### Selection from crystals of space group Imm2 that contain sulfur by mean nearest-neighbour distance

The question was which of 12 crystals of space group Imm2 that contain sulfur has a mean nearest-neighbour distance of 2.6086 Å, within 0.0100 Å. The mean nearest-neighbour distance was calculated with MACE-MPA-0+D3(BJ) in MACE, for one candidate at a time.

Below, each candidate is given with its mean atomic mass, which was known in advance.

```
candidate      mean atomic mass (u)
WSeS                             98
In2SeS2                          75
W3MoS8                           75
Cd4Hg4TeSe4S3                   112
MoSeS                            69
Be4CdTe4S                        69
Mg2ZnCd2S5                       50
WMoTeS3                          84
Mg4CdTe4S                        75
Li2Bi2SO3                        64
W2TeS3                           99
Cd4Hg4Te3Se4S                   124
```

For crystals of space group Imm2 that contain sulfur, a higher mean atomic mass has been found in earlier results to go mostly with a larger mean nearest-neighbour distance. The choice was guided by this. The first calculation was done for Mg2ZnCd2S5 and gave a mean nearest-neighbour distance of 2.4315 Å. Too low a result was obtained, and the next candidate, In2SeS2, was picked for its higher mean atomic mass of 75 u. Its result is 2.5277 Å. By a linear estimate through the last two results, the target lies at a mean atomic mass of about 96 u. Among the remaining candidates, WSeS is closest, at 98 u, and gave 2.4531 Å. The rule of thumb did not hold for WSeS: its result lies further from the target. So more than the mean atomic mass counts, and further candidates were calculated. To bring the result up, Cd4Hg4Te3Se4S was taken next, as its mean atomic mass of 124 u is higher. It gave 2.6716 Å. From a straight line through the last two results, a mean atomic mass of about 117 u would be needed. Cd4Hg4TeSe4S3, with 112 u, is the closest of those left and gave 2.6069 Å. A value of 2.6069 Å was obtained for Cd4Hg4TeSe4S3, which meets the target of 2.6086 Å. Five runs were needed in all.